Calculations with PW91, carried out in SIESTA, are used to find the share of Ge replaced by Si at which Li9Ge4 (P6_3/mmc) has a mean nearest-neighbour distance of 2.546 Å, to within 0.002 Å. At settings other than 0, 37.5, 62.5, 87.5 and 100 %, no runs could be done.

At 0 %, the first calculation yields 2.614 Å. Since the search began at an end of the range and the result there is too high, only one side of the range is left to examine. The calculation at 62.5 % gives 2.565 Å. By a linear estimate based on the last two runs, the target lies at about 87 %. The next run is therefore at 87.5 %, with the result 2.550 Å. A straight line through the last two runs reaches the target at about 94 %. The nearest available setting is 100 %, which gives 2.545 Å. The result therefore agrees with the target of 2.546 Å within the tolerance, and no further run is needed.